Tuning the band gap of LaAlO3 (cubic perovskite) by share of La replaced by Y

To pin down the share of La replaced by Y at which LaAlO3 (cubic perovskite) had a band gap of 3.85 eV, within 0.03 eV, a series of r2SCAN runs was made in VASP. The atomic positions and cells came from an earlier relaxation with PBEsol. Only a fixed set of settings was available for the simulations: 0, 25, 50, 75 and 100 %.

The first run, at 75 %, gave 3.57 eV. Too low, and with only one point the direction was unknown. A second run at 50 % gave 3.70 eV.

According to a linear estimate from the last two points, the target lay at about 21 %. The run at 25 %, the nearest setting, gave 3.87 eV. That was close enough to 3.85 eV, and the search ended after three runs.